### What biaxial strain in the (0001) plane gives ZnCdHgS3 (P3m1) the in-plane stress we are after

Calculations with PBE, run in VASP, are used to find the biaxial strain in the (0001) plane that brings the in-plane stress of ZnCdHgS3 (P3m1) to −0.97 GPa, allowing 0.20 GPa either way. The choice is limited, as the calculations can be carried out only at -2, -1, +1 and +2 %.

At +1 %, the starting point, the result is 0.96 GPa. At this point the value is too high. It is well established that more stretching needs more tensile stress, so −1 % is the sensible next step. It gives −0.98 GPa.

Close enough to the target of −0.97 GPa, that result ends the search. Between the runs, an interpolation puts exactly −0.97 GPa at about −0.99 %.